The target is a volume per atom of 14.42 Å³ for CoNiMoSi6 (I4mm), within 0.03 Å³, and the setting to find is the biaxial strain in the (001) plane. The runs used PBE in VASP. Runs are possible only at -1.5, 0, +1.5 and +3 %.

I started at 0 %, which gives 13.96 Å³. The value so far is too low. Since stretching a crystal usually gives it more volume, the next run was +1.5 %, which gave 14.17 Å³. A linear estimate through the last two runs gives about +3.3 %. +3 % is the nearest setting there, with 14.40 Å³. That is close enough to 14.42 Å³, so no further runs are needed.